Search among crystals of space group P3m1 for a given longitudinal speed of sound

Of 8 crystals of space group P3m1, the one whose longitudinal speed of sound equals 5.8 km/s to within 0.1 km/s is to be identified. Calculations are done singly, with SevenNet-0 using SevenNet 0.13.0.

As a guide, the mean atomic mass of each candidate is tabulated below.

| candidate | mean atomic mass (u) |
|---|---|
| Mg4TeSe3 | 57.7 |
| Al2PN | 24.7 |
| ZrWN2 | 75.8 |
| ZnCd3Te2Se2 | 102.0 |
| CoNiRh | 73.5 |
| MnFeCo4Ni2 | 58.0 |
| ZnHgS2 | 82.5 |
| Al3AsP2 | 36.3 |

For crystals of space group P3m1, previous results indicate that the longitudinal speed of sound is mostly lower when the mean atomic mass is higher. This is used to order the candidates.

For ZnCd3Te2Se2, the first candidate, the calculation gave 3.2 km/s. Too low. Following the rule of thumb, MnFeCo4Ni2 was chosen next for its lower mean atomic mass of 58.0 u, and it gave 5.8 km/s. The result matches the target of 5.8 km/s, so this is the crystal that was looked for. The search took two runs.